### Locating the biaxial strain in the (0001) plane at which TaNbC2 (P-6m2) reaches the wanted density

We look for the biaxial strain in the (0001) plane that gives TaNbC2 (P-6m2) a density of 9.40 g/cm³, to within 0.02 g/cm³, using SevenNet-l3i5 in SevenNet. We can run the calculations only at -0.8, 0, +0.8 and +1.6 %.

We start at 0 % and get 9.28 g/cm³. The value so far is too low. Since stretching a crystal usually lowers its density, the next run moves to −0.8 %, which gives 9.40 g/cm³. The value is close enough to 9.40 g/cm³, so the search closes after two runs.